## Search among crystals that contain chlorine for a wanted band gap

The task was to find which of 13 crystals that contain chlorine had a band gap of 4.104 eV, within 0.200 eV. The band gap was calculated with PBE0@PBE in GPAW 26.7.0 for one candidate at a time. The calculations started from crystal structures that had been relaxed with PBEsol.

Before the search, the mean atomic mass of every candidate was already known. The values are listed here.

```
candidate	mean atomic mass (u)
NaClO3 (P2_13)	21
Li4BrCl3 (C2/m)	27
K4ICl3 (Pm-3m)	49
CsAgCl2 (Cmcm)	78
CsRbSnCl6 (F-43m)	61
Na2BrCl (P4/mmm)	40
LiClO3 (Pnma)	18
KCl (rock salt)	37
NaAgCl2 (P4/mmm)	50
Rb4HCl3 (P4/mmm)	56
NaClF2 (R-3m)	24
K2HgCl2F2 (I4/mmm)	55
CsICl2 (R-3m)	83
```

We used a trend seen in earlier results for crystals that contain chlorine: a higher mean atomic mass mostly went with a smaller band gap.

We started with Rb4HCl3, which gave 5.013 eV.

The result was above the target, and we moved to a higher mean atomic mass with CsRbSnCl6 (61 u), which gave 4.674 eV.

That was too high, so a crystal with a higher mean atomic mass came next: CsAgCl2, whose mean atomic mass was 78 u. It gave 4.650 eV.

With the result too high, we chose CsICl2, whose mean atomic mass of 83 u was higher. Its calculation gave 4.059 eV.

With this result close enough to 4.104 eV, the search among the crystals was complete.